# Tuning the minimum direct gap of SiC (zinc blende) by thickness of a hydrogen-capped film with (110) faces

At which thickness of a hydrogen-capped film with (110) faces does the minimum direct gap of SiC (zinc blende) come to 2.41 eV, to within 0.03 eV? Calculations with WC in SIESTA are used to find out. Geometry relaxation had been carried out with PBEsol and was not repeated here. Runs are limited to 6.2, 7.7, 9.2 and 10.8 Å.

A first calculation at 7.7 Å yields 2.13 eV.

The value lies below the target. To fix the direction, a further run at 9.2 Å is made. It gives 1.95 eV.

Reversing the direction, a run at 6.2 Å gives 2.41 eV.

The deviation from the target is within the tolerance, which ends the search.

For reference, the runs are tabulated below in the order in which they were carried out.

```
thickness (Å)  minimum direct gap (eV)
7.7                               2.13
9.2                               1.95
6.2                               2.41
```